Candidates with a given formation energy from crystals that contain magnesium

Among 10 crystals that contain magnesium, one with a formation energy within 0.08 eV/atom of -2.92 eV/atom is sought. Calculations with WC in SIESTA 5.4.2 are run for one candidate at a time.

For each candidate, the mean nearest-neighbour distance is already known from earlier calculations:

| candidate | structure | mean nearest-neighbour distance (Å) |
|---|---|---|
| Mg2TiSiO6 | Cm | 1.840 |
| Mg3HgTe2S2 | P3m1 | 2.572 |
| MgZn3O4 | Pm | 1.973 |
| Mg3Cd3Se2S4 | Cm | 2.657 |
| KMg2ScF8 | Cm | 2.018 |
| Ba2MgB2O6 | R-3m | 1.707 |
| MgCd3Sn2O6 | P3m1 | 2.166 |
| MgPbN2 | R-3m | 2.324 |
| MgAuF3 | cubic perovskite | 2.133 |
| MgZnSn2O4 | Cmmm | 2.163 |

Earlier results for crystals that contain magnesium show that those with a larger mean nearest-neighbour distance mostly have a higher formation energy. This guides the choice of candidates.

1. The search begins with Mg3Cd3Se2S4, which gives -1.06 eV/atom.
2. The result exceeds the target. Moving to a smaller mean nearest-neighbour distance, the next candidate is MgAuF3 (2.133 Å), which gives -2.19 eV/atom.
3. A straight line through the last two results puts the target at a mean nearest-neighbour distance of about 1.794 Å. Of the remaining candidates, Mg2TiSiO6 comes nearest (1.840 Å), and it gives -2.87 eV/atom.

With this result, the search has found its crystal.